**Selecting from bismuth-doped crystals by change in volume per atom**

The task is to find, among 9 bismuth-doped crystals, a crystal whose change in volume per atom is 1.0 %, within 0.1 %. Each candidate is calculated in turn with PBEsol as implemented in VASP. Values of the distance to the site's neighbours are already available for all candidates from earlier calculations and are summarized in the following table.

```
candidate     crystal structure                      defect  mean distance to neighbours (Å)
Ge2SiN4                    Imma  Bi-doped, cell of 28 atoms                             2.21
ZnHgTeSe                    R3m  Bi-doped, cell of 28 atoms                             2.75
HfSi2SnO8                 I-4m2  Bi-doped, cell of 36 atoms                             2.05
MgO2                       Pa-3  Bi-doped, cell of 48 atoms                             2.34
SiGe4Sn3                     Cm  Bi-doped, cell of 32 atoms                             2.79
Si5Ge                      C2/m  Bi-doped, cell of 36 atoms                             2.65
Si2GeSnO8                    Pm  Bi-doped, cell of 48 atoms                             2.15
Ta2NbN3                   P-62m  Bi-doped, cell of 36 atoms                             2.35
Zn3Cd2Te2Se3                R3m  Bi-doped, cell of 30 atoms                             2.66
```

Earlier results for bismuth-doped crystals show a tendency for the change in volume per atom to be smaller when the distance to the site's neighbours is larger. This is used to guide the selection.

We start with Bi-doped Ge2SiN4, which gives 5.5 %. The value exceeds the target, so we turn to a larger distance to the site's neighbours and calculate Bi-doped SiGe4Sn3 (2.79 Å), which yields 1.0 %. Bi-doped SiGe4Sn3 meets the target with 1.0 %, after two runs.